# Tuning the density of Ti2TaAl6 (C222) by pressure

Ti2TaAl6 (C222): which pressure gives a density of 5.59 g/cm³, to within 0.04 g/cm³? Calculations with r2SCAN in VASP 6.6.1 should answer this. Possible settings for the runs: 0, 5, 10 and 20 GPa only.

Began at 0 GPa and got 4.87 g/cm³. 5 GPa next, because the value is too low and pressure raises the density. Result: 5.08 g/cm³. Drawing a straight line through the last two points puts the target near 17.1 GPa. The closest setting on offer is 20 GPa. Result: 5.58 g/cm³. That meets the target of 5.59 g/cm³ within tolerance. No further runs needed.